### Mean nearest-neighbour distance of TiH (P4_2/mmc) as a function of pressure

The question is at which pressure the mean nearest-neighbour distance of TiH (P4_2/mmc) reaches 1.835 Å, within 0.002 Å. We answer it with LDA calculations in Quantum ESPRESSO 7.5. Keep in mind that the calculations are available at 0, 2.5, 5, 7.5 and 10 GPa and at no other settings.

A first calculation at 2.5 GPa returns 1.824 Å.
The current value is too low, and pressure usually brings the atoms closer together. This points to 0 GPa as the next setting. The run gives 1.834 Å.
That meets the target within the tolerance, which ends the search after two runs.